**Selecting from sheets that contain cobalt on the basis of work function**

Among 11 sheets that contain cobalt, we seek one with a work function of 5.08 eV to within 0.10 eV, calculating the work function with rev-vdW-DF2 in VASP for one candidate at a time.

The mean nearest-neighbour distance of each candidate, known from earlier calculations, is listed below.

| candidate | form | mean nearest-neighbour distance (Å) |
|---|---|---|
| CoNiBr4 | single layer | 2.5361 |
| CoI2 | turned 180°, I over I | 2.6466 |
| CoTe2 | parallel, Te over Co | 2.5381 |
| CoNiI4 | single layer | 2.6564 |
| CoPS3 | single layer | 2.1514 |
| CoBi2Se4 | single layer | 2.7007 |
| CoO2 | 2 layers | 1.8671 |
| FeCoP2S6 | 2 layers | 2.1106 |
| CoSb2Te4 | single layer | 2.8373 |
| CoI2O8 | 2 layers | 1.8281 |
| CoSBr | single layer | 2.2855 |

The choice of candidates is guided by the observation, from earlier results for sheets that contain cobalt, that a larger mean nearest-neighbour distance tends to coincide with a smaller work function. We begin with CoSb2Te4, for which the work function is 4.24 eV. As this falls short of the target, a crystal with a smaller mean nearest-neighbour distance is chosen next: CoI2, with 2.6466 Å, which gives 4.79 eV. A linear estimate from the last two results suggests that the target corresponds to a mean nearest-neighbour distance near 2.5460 Å. The nearest remaining candidate is CoTe2, with 2.5381 Å, which yields 5.07 eV. As this matches the target within the tolerance, the crystal sought has been found and the search terminates.